A minimum direct gap of 2.32 eV, within 0.10 eV, is the target of this search among 8 crystals of space group Imma. For each candidate, the minimum direct gap is obtained from a separate SCAN calculation in VASP. Relaxed structures from PBE served as input for the calculations reported here. For all candidates, the mean atomic mass is available in advance, as listed below.

```
candidate	mean atomic mass (u)
LiBiI4	120.59
SrHfO3	62.82
AlInCdO4	45.46
GeSnO2	55.83
SrZrO3	45.37
Ag2BrCl	82.77
HfSnS4	70.91
MgSnO2	43.75
```

For crystals of space group Imma, it is known from earlier results that a higher mean atomic mass is mostly accompanied by a smaller minimum direct gap. This trend is used to select the next candidate.

A first calculation is made for AlInCdO4, yielding 1.83 eV. The last result falls short of the target. A candidate with a lower mean atomic mass is therefore calculated: MgSnO2 (43.75 u), which yields 2.41 eV. This crystal is therefore accepted as the one looked for, and the search is concluded.